Finding the pressure that gives Y2GaInO6 (P-6m2) the change in volume per atom I want

To find the pressure at which Y2GaInO6 (P-6m2) has a change in volume per atom of -2.49 % (within 0.30 %), I ran a series of MACE-MPA-0 calculations with MACE. The calculations can only be done at 4, 8, 12 and 16 GPa, not at values in between.

Starting at 8 GPa, the calculation yields -4.56 %. The result lies below the target, and a second run at 12 GPa is needed to see which way the value moves. It comes out at -6.49 %.

Drawing a straight line through the two most recent points puts the target near 3.7 GPa, so the next run is at 4 GPa, the closest setting available, and it yields -2.42 %. That meets the target within the tolerance, so we can stop here.

All of the runs mentioned so far are collected below, in the order in which they were made.

```
pressure (GPa)  change in volume (%)
8                              -4.56
12                             -6.49
4                              -2.42
```